Share of Ga replaced by Sc required for a target band gap in Al2Ga3InN6 (Cm)

The share of Ga replaced by Sc at which Al2Ga3InN6 (Cm) has a band gap of 1.88 eV (tolerance 0.04 eV) is determined from a series of PBE calculations with VASP. Calculations are available only at 0, 33.3, 66.7 and 100 %.

An initial calculation at 0 % gives 1.66 eV.

Run 1 was placed at a boundary setting and returned a value below the target. All remaining candidates lie on one side of it. The next run, at 33.3 %, returned 1.86 eV. This satisfies the tolerance for the target value 1.88 eV, and the search ends after two runs.